**The elastic constant C11 across crystals of the Cu3Au type: finding a match**

Which of 11 crystals of the Cu3Au type has an elastic constant C11 of 343 GPa, give or take 9 GPa? To answer this, we calculate the elastic constant C11 of one candidate after another, using WC in SIESTA 5.4.2.

The following table shows the mean nearest-neighbour distance for each candidate, as obtained in earlier calculations.

```
candidate	mean nearest-neighbour distance (Å)
Ni3Pd	2.54
VZn3	2.65
ZnAg3	2.83
AgAu3	2.88
Fe3Au	2.64
Ag3Sn	2.97
MnZn3	2.64
Pd3Ru	2.72
Li3Cu	2.75
Pt3Ru	2.75
Ni3Ru	2.51
```

For crystals of the Cu3Au type, earlier results suggest that a larger mean nearest-neighbour distance mostly goes with a lower elastic constant C11. This trend helps us decide which candidate to try next. We begin the search with Fe3Au, obtaining an elastic constant C11 of 217 GPa. The result lies below the target. Following the rule of thumb, we pick a crystal whose mean nearest-neighbour distance is smaller, namely Ni3Ru (2.51 Å), and obtain 337 GPa. That makes this crystal the one sought, and no further candidates need to be checked.